Density of K2NbSbO6 (P4/mmm) as a function of pressure

Calculations with PET-MAD-S 1.6+D3(BJ) in UPET determine the pressure at which the density of K2NbSbO6 (P4/mmm) comes to 5.526 g/cm³, within 0.020 g/cm³. The available settings are limited to 0, 5, 10, 15 and 20 GPa.

At 10 GPa, the first result is 5.417 g/cm³. So far the value was too low. The next setting, 20 GPa, lies on the side indicated by the fact that pressure raises the density. Its result was 5.638 g/cm³.

A straight line through the last two runs reaches the target at about 14.9 GPa. The nearest available setting, 15 GPa, gives 5.532 g/cm³. The target of 5.526 g/cm³ is met within the tolerance, and the search is complete.